The aim is to find the strain along [0001] under uniaxial stress at which GaInN2 (R-3m) has a bulk modulus of 196 GPa, to within 1 GPa. Each trial setting is calculated with PBEsol using Quantum ESPRESSO. Runs are available at 0, +1, +2 and +3 % and at no other settings.

The search opens with a run at 0 %, which gives 201 GPa. With the first run at a limit of the range and its value too high, the remaining choices all lie on one side. The run at +2 % yields 189 GPa. Fitting a straight line through the last two runs, we expect the target near +0.8 %. The closest setting available is +1 %, and there the result is 196 GPa. That is within the tolerance, and the search stops here, after three runs in total.